Target: a bulk modulus of 265 GPa, within 6 GPa, among 13 crystals of space group Cmmm. Each candidate is calculated separately with PBEsol in VASP. Values of the volume per atom from earlier calculations are given for each candidate in the table below.

| candidate | volume per atom (Å³) |
|---|---|
| GeSnO4 | 10.79 |
| HfSnO4 | 12.31 |
| MgAl3 | 17.52 |
| In3Pb | 26.81 |
| SiGeO4 | 8.62 |
| Ti2AlGa | 15.41 |
| NbAg | 16.91 |
| TiGeO4 | 9.93 |
| ScZrCo4Si4 | 13.20 |
| SrCaPd4P4 | 16.75 |
| ZrTa | 19.45 |
| Al3Ga | 16.38 |
| MgNiF4 | 10.93 |

Earlier results for crystals of space group Cmmm show that those with a larger volume per atom mostly have a lower bulk modulus. This guides the choice of candidates.

The first candidate is Ti2AlGa. Its bulk modulus comes out as 126 GPa. Below target, so the next choice is SiGeO4, with a smaller volume per atom of 8.62 Å³. It yields 262 GPa. This crystal satisfies the tolerance for the target value 265 GPa, which ends the search after two runs.